### Finding the biaxial strain in the (001) plane that gives Al2Cu (I4/mcm) the wanted Drude plasma energy

We look for the biaxial strain in the (001) plane at which Al2Cu (I4/mcm) has a Drude plasma energy of 8.60 eV, within 0.01 eV, and run PBEsol calculations in VASP 6.6.1 to find it. Only 0, +0.8, +1.6 and +2.4 % are available as settings for the runs.

We start at +1.6 % and get 8.66 eV.

This is too high, and one run does not show which way to go, so we try 0 % next. It gives 8.73 eV.

Fitting a straight line to the last two runs puts the target near +2.97 %. We take +2.4 %, the closest setting, which yields 8.61 eV.

The result falls within the tolerance, and we stop after three runs.